Dependence of the lattice parameter a of Zn5TeS4 (I-4m2) on share of Zn replaced by Cd

This section determines the share of Zn replaced by Cd required for Zn5TeS4 (I-4m2) to reach a lattice parameter a of 4.0404 Å within 0.0100 Å. All runs were performed in LAMMPS at the Stillinger-Weber level. Of all conceivable settings, runs are possible only at 0, 40, 60, 80 and 100 %.

The first setting tested was 100 %, giving 4.1889 Å.

A value that was too high was obtained with the first run, which used an extreme setting. Settings on one side only are left to be tried. 60 % was run next and yielded 4.0870 Å.

From a straight line through the last two points, the target is expected at approximately 42 %, so the nearest available setting, 40 %, was used next, giving 4.0471 Å.

The target of 4.0404 Å is thereby met within the tolerance, and the search was stopped.